## Pressure as a control of the volume per atom in TaNbAsP (Imm2)

This section locates, by PBE calculations in Quantum ESPRESSO, the pressure for which the volume per atom of TaNbAsP (Imm2) equals 16.405 Å³ within 0.040 Å³. Calculations are available only at 0, 2.5, 5, 7.5 and 10 GPa.

We begin at 0 GPa, which gives 16.818 Å³. It is known that pressure lowers the volume per atom. As the result was too high, the search moved to 2.5 GPa and obtained 16.592 Å³. Drawing a straight line through the last two results gives about 4.6 GPa for the target. At 5 GPa, the nearest setting available, the result is 16.381 Å³. This value falls within the tolerance, and no further runs are needed.